This section concerns the share of Ni replaced by Pd needed for the density of LaNi5 (P6/mmm) to reach 9.333 g/cm³, within a tolerance of 0.060 g/cm³. I ran MACE-MPA-0 calculations in MACE 0.3.16 at successive settings. Calculations can be carried out only at the following settings: 0, 20, 60, 80 and 100 %.

I began at 80 % and obtained 9.492 g/cm³.

The result is too high, but one point cannot show the direction of change, so I added a run at 60 %. This gave 9.200 g/cm³.

Neither 60 % nor 80 % brought the result within the tolerance, although these adjacent settings bracket the target of 9.333 g/cm³. The best of the two is 60 %, at 9.200 g/cm³. By linear interpolation, the target would be met at approximately 69 %.